The question: which of 11 crystals of space group Cm has a density of 5.2 g/cm³, within 0.1 g/cm³? The density is calculated with SevenNet-0 in SevenNet, one candidate at a time. Each candidate's mean atomic mass is known in advance, as follows:

| candidate | mean atomic mass (u) |
|---|---|
| ZnCdSe2 | 84 |
| MgZn6CdO8 | 41 |
| Mg3Sc2Al3InO12 | 26 |
| Al3In3SbAs4P | 73 |
| AlGaIn6N8 | 56 |
| Al8SbP7 | 35 |
| Cd2CuGeO4 | 53 |
| AlGa2P3 | 43 |
| Be4Si3GeAs4P4 | 39 |
| Al4SbAs2P | 51 |
| Ni2Pt4IrRuSi8 | 88 |

For crystals of space group Cm, mean atomic mass and density tend to rise together. A higher mean atomic mass mostly means a higher density. This trend steers the search.

First candidate: Al4SbAs2P, with a density of 3.5 g/cm³. The result is too low. Al3In3SbAs4P has a higher mean atomic mass, namely 73 u. It comes out at 4.5 g/cm³. Linear estimate from the last two results: mean atomic mass about 88 u. Closest remaining candidate Ni2Pt4IrRuSi8 (88 u) gives 10.3 g/cm³. Too high. The next choice is ZnCdSe2, whose mean atomic mass is lower, at 84 u. Its result is 5.2 g/cm³. This is the crystal we wanted. No further candidates are needed.